How the pressure must be set to reach the wanted lattice parameter c in Tl2CuPb2O6 (I4/mmm)

Problem: at which pressure does the lattice parameter c of Tl2CuPb2O6 (I4/mmm) reach 23.0100 Å, to within 0.0400 Å? This is answered by calculations with PBE in the unnamed code. Only 0, 2.5, 5 and 7.5 GPa may be used as settings for the runs.

Starting at 0 GPa, the calculation gives 23.2858 Å. At present the value is too high. It is known that pressure usually shortens the lattice parameters, so the search moves to 5 GPa. This gives 22.7624 Å.

A straight line through the last two runs reaches the target at about 2.6 GPa. The nearest available setting is 2.5 GPa, which gives 23.0081 Å. That is close enough to the target, so we stop here.